A computational search of crystals that contain tin for a specified mean nearest-neighbour distance

Using PBEsol in VASP 6.6.1, we calculate the mean nearest-neighbour distance of 10 crystals that contain tin in sequence until one reaches 2.881 Å within 0.040 Å.

Each candidate's mean atomic mass, known in advance, is given in the table.

\begin{tabular}{lr}
\hline
candidate & mean atomic mass (u) \\
\hline
SrCa6Sn (P4/mmm) & 55.85 \\
GeSnTeSe (Amm2) & 99.48 \\
SnPb2O6 (C2/m) & 69.90 \\
SnSiO4 (P4\_122) & 35.13 \\
GeSn2Pb5 (Pmm2) & 168.26 \\
AuSn2Pb2 (Ccc2) & 169.76 \\
CaGeSnPb5O2 (Amm2) & 129.94 \\
Ni2AgSn2 (P3m1) & 92.54 \\
ScCuSn2O6 (Amm2) & 44.19 \\
In4Ni5Sn (Cm) & 87.15 \\
\hline
\end{tabular}

For crystals that contain tin, a larger mean nearest-neighbour distance has mostly been found together with a higher mean atomic mass, and the selection relies on this.

The search begins with GeSnTeSe. Its calculated mean nearest-neighbour distance is 2.806 Å. Too low: the next candidate needs a higher mean atomic mass. CaGeSnPb5O2, at 129.94 u, yields 2.533 Å. Against expectation, the value for CaGeSnPb5O2 moved away from the target, showing that mean atomic mass is not all that counts. To raise the result, the search moves to a higher mean atomic mass with GeSn2Pb5 (168.26 u), which gives 2.825 Å. The value is too low. Next comes AuSn2Pb2, with a higher mean atomic mass of 169.76 u, giving 2.892 Å. AuSn2Pb2 gives 2.892 Å, which meets the target of 2.881 Å. In total, four runs were needed.